Screening crystals of space group P3m1 for a given band gap

Which of 11 crystals of space group P3m1 has a band gap of 1.45 eV, within 0.03 eV? The band gap is calculated with HSE06@PBE in GPAW, one candidate at a time. The crystal structures had been relaxed with PBE+D3(BJ) before these calculations.

The table below gives the known mean atomic mass of each candidate.

| candidate | mean atomic mass (u) |
|---|---|
| Ga7InTe8 | 101.5 |
| ZrHfSnSe6 | 95.8 |
| Hf4SeS7 | 84.8 |
| SiGePb2N4 | 71.4 |
| ZrHfSnS6 | 64.5 |
| Hf5Se4S6 | 93.4 |
| Mo2Se3S | 76.8 |
| Al8Te2Se5S | 56.1 |
| AlGaTe2 | 88.0 |
| Al2In2Se3S | 69.1 |
| W3MoTe2Se6 | 114.7 |

Earlier results for crystals of space group P3m1 show that those with a higher mean atomic mass mostly have a smaller band gap. This guides the choice of candidate.

For Mo2Se3S, the first candidate, the band gap is 1.10 eV.

This lies below the target. We therefore try ZrHfSnS6, whose mean atomic mass is lower, at 64.5 u. Its result is 1.74 eV.

From the last two results, a linear estimate gives a mean atomic mass of about 70.1 u. Among the remaining crystals, Al2In2Se3S is nearest, at 69.1 u. The calculation gives 1.70 eV.

The value exceeds the target. A higher mean atomic mass is called for. SiGePb2N4 has 71.4 u and gives 1.43 eV.

The crystal matches the target within the tolerance. The search ends.